The question was which of 11 crystals that contain oxygen would reach a density of 7.16 g/cm³, to within 0.10 g/cm³. To answer it, the density was calculated for one candidate after another with PBE, using CP2K.

The mean atomic mass of each candidate was already known and is listed in the following table.

| candidate | structure | mean atomic mass (u) |
|---|---|---|
| LuNb2AlO8 | Cm | 43 |
| ZrTiO4 | R-3m | 34 |
| ZrSeO | P2_13 | 62 |
| YPO4 | I4_1/amd | 31 |
| CsLiTa2O6 | R3m | 60 |
| Sr2NbGaO6 | P4/mmm | 43 |
| MgCd7O8 | Pm | 59 |
| Ba6SiGeO10 | I-42m | 60 |
| Ba2TaSnO6 | Fm-3m | 67 |
| Na2CO3 | C2/m | 18 |
| SnO2 | P6_222 | 50 |

Earlier results showed a trend for crystals that contain oxygen: those with a higher mean atomic mass mostly had a higher density. This guided which candidate was tried.

First, ZrTiO4 was calculated, giving a density of 5.42 g/cm³.

Because the result was too low, the search turned to a higher mean atomic mass. SnO2, with a mean atomic mass of 50 u, gave 3.59 g/cm³.

For SnO2, the result went the wrong way, against the rule of thumb. The mean atomic mass was therefore not the whole story, and the search continued. To bring the value up, a candidate with a higher mean atomic mass was needed. The choice was Ba2TaSnO6, at 67 u, and its result was 7.14 g/cm³.

This matched the target of 7.16 g/cm³, and the search was stopped.